This search looks for the strain along [0001] under uniaxial stress that brings the density of ScInCdO4 (R3m) to 5.613 g/cm³ (tolerance 0.008 g/cm³). Calculations use PBE in the unnamed plane-wave code. The available settings are limited to -1.5, 0, +1.5 and +3 %, and the answer must be sought among these.

Starting point 0 %, result 5.636 g/cm³. The value so far is too high. Since stretching a crystal usually lowers its density, the next run uses +3 %, which gives 5.552 g/cm³. Drawing a straight line through the last two points puts the target near +0.8 %. So next is +1.5 %: 5.596 g/cm³. Between 0 % and +1.5 %, which sit next to each other among the available settings, the result passes through 5.613 g/cm³, but neither run lands within the tolerance. We keep +1.5 % as the closest, at 5.596 g/cm³. Drawing a straight line between the two gives about +0.9 % for the target.

To keep track, the runs just described are listed here in the order they were made.

<table>
<tr><th>strain (%)</th><th>density (g/cm³)</th></tr>
<tr><td>0</td><td>5.636</td></tr>
<tr><td>3</td><td>5.552</td></tr>
<tr><td>1.5</td><td>5.596</td></tr>
</table>